For MgGa2SiO6 (P-6m2), the pressure is varied until the calculated volume per atom equals 10.027 Å³ within 0.020 Å³. All runs use PET-MAD-S 1.6 in UPET. Calculations are available only at the settings 0, 1.5, 3 and 4.5 GPa.

The first run, at 0 GPa, gives 10.072 Å³.

The value so far is too high. Since pressure lowers the volume per atom, the next run used 1.5 GPa, which gave 9.958 Å³. Between the neighbouring settings 0 GPa and 1.5 GPa, the result passes the target of 10.027 Å³, but neither setting gives a value within the tolerance. The closest result, 10.072 Å³, belongs to 0 GPa. A linear estimate between the two puts the target at about 0.6 GPa.